The aim is to find, among 14 crystals that contain cadmium, a crystal whose elastic constant C11 is 112.26 GPa within 9.00 GPa. Each candidate is calculated in turn with LDA in VASP.

From earlier calculations, the mean nearest-neighbour distance of every candidate is already known.

```
candidate      structure  mean nearest-neighbour distance (Å)
MgCdGe      half-Heusler                               2.7338
Cd6TeSe3S2          P3m1                               2.5690
Cd4Te3Se           P-43m                               2.6908
ScCd           CsCl type                               2.9802
CdAg              P4/mmm                               2.8594
Zn2CdSe3            P3m1                               2.4431
MgZn2CdO4         P4/mmm                               2.0790
Zn3CdSe3S            R3m                               2.3831
CdHgSeS              R3m                               2.5451
CdSe         zinc blende                               2.6088
HgCdTe2            P-4m2                               2.7856
MgCdTe2             P3m1                               2.7685
Mg2CdO3            P-3m1                               2.1330
MgZn2CdO4           P3m1                               1.9684
```

Within crystals that contain cadmium, mean nearest-neighbour distance and elastic constant C11 mostly move in opposite directions in earlier results, with a larger mean nearest-neighbour distance giving a lower elastic constant C11. This guides which candidate comes next.

Calculated first, MgZn2CdO4 (P4/mmm) gives an elastic constant C11 of 290.33 GPa. The result is too high. Next is HgCdTe2, whose mean nearest-neighbour distance is larger at 2.7856 Å, and it gives 70.92 GPa. By a straight line through the last two results, the target lies at a mean nearest-neighbour distance of roughly 2.6525 Å. Next is Cd4Te3Se (2.6908 Å), with a result of 60.97 GPa. With Cd4Te3Se, the result moves away from the target despite its mean nearest-neighbour distance. The rule of thumb is only a guide, and the search continues. Since the value is too low, Zn2CdSe3 follows, with its smaller mean nearest-neighbour distance of 2.4431 Å. The result is 101.25 GPa. Linear estimate from the last two results: a mean nearest-neighbour distance of about 2.3754 Å. The closest remaining candidate is Zn3CdSe3S, at 2.3831 Å, giving 112.10 GPa. This crystal is the one that was looked for, so the search ends here.